We determine the share of N replaced by As at which AlGaIn2N4 (Pm) has a lattice parameter c of 6.53 Å. The tolerance is 0.07 Å. Calculations use PBE as implemented in VASP. Calculations are available only at 0, 25, 50, 75 and 100 %.

We start at 0 %. This gives 5.83 Å. At the edge of the available range, the first setting gives a value below the target. The search is thus restricted to one side. Setting 25 % is tried next and yields 6.28 Å. A linear estimate places the target near 39 %. The closest available setting is 50 %. The run gives 6.56 Å. It matches 6.53 Å within the tolerance. The search ends after three runs.